**Finding the thickness of a film with (001) faces that gives YbTe (rock salt) a chosen electron affinity**

Our target is an electron affinity of 3.07 eV for YbTe (rock salt), with a tolerance of 0.01 eV. The setting we vary is the thickness of a film with (001) faces, and each run uses r2SCAN+D4 in VASP. The relaxation of the structures was carried out with r2SCAN, before the calculations reported here. Only the settings 6.2, 9.3, 12.5 and 15.6 Å can be used for runs.

A first run at 6.2 Å yields 2.86 eV.

The first run used the setting at one end of the available range, and its result was too low. That leaves only the settings on one side, so the workflow moves on to 12.5 Å, which gives 3.04 eV.

We moved in the right direction but are not there yet. Going further, to 15.6 Å, gives 3.07 eV.

This meets the target within the tolerance, and the search is complete after three runs.